**Searching crystals that contain arsenic for a target density of states near the Fermi level**

To find a crystal among 9 crystals that contain arsenic with a density of states near the Fermi level of 0.115 states/eV per atom to within 0.020 states/eV per atom, sequential r2SCAN calculations were carried out in VASP. The geometries were taken from an earlier relaxation with PBE+D3(BJ).

Each candidate is listed below together with its known mean atomic mass.

```json
[
  {"candidate": "Ga2B3AsN4 (R3m)", "mean atomic mass (u)": 30.3},
  {"candidate": "Ta2AsPS6 (Cm)", "mean atomic mass (u)": 66.0},
  {"candidate": "AsTe3H (R-3)", "mean atomic mass (u)": 91.7},
  {"candidate": "CrWAs2Cl2 (P-6m2)", "mean atomic mass (u)": 76.1},
  {"candidate": "WAsI (P-6m2)", "mean atomic mass (u)": 128.6},
  {"candidate": "RuWAs2Cl2 (P-6m2)", "mean atomic mass (u)": 84.3},
  {"candidate": "Sb4As3I3 (Cm)", "mean atomic mass (u)": 109.3},
  {"candidate": "WAs2 (I4/mmm)", "mean atomic mass (u)": 111.2},
  {"candidate": "TaSbAs2Cl2 (P3m1)", "mean atomic mass (u)": 87.2}
]
```

For crystals that contain arsenic, earlier results indicated that the density of states near the Fermi level was mostly higher when the mean atomic mass was higher. The choice of candidates followed this trend.

1. The search started with WAs2 and obtained 0.607 states/eV per atom.
2. The result exceeded the target, so a candidate with a lower mean atomic mass was calculated next. For Ta2AsPS6, with 66.0 u, the result was 0.417 states/eV per atom.
3. Since the value exceeded the target, the next candidate was chosen with a lower mean atomic mass. The calculation for Ga2B3AsN4 (30.3 u) yielded 0.127 states/eV per atom.

This crystal was therefore identified as the one sought, and the search ended after three runs.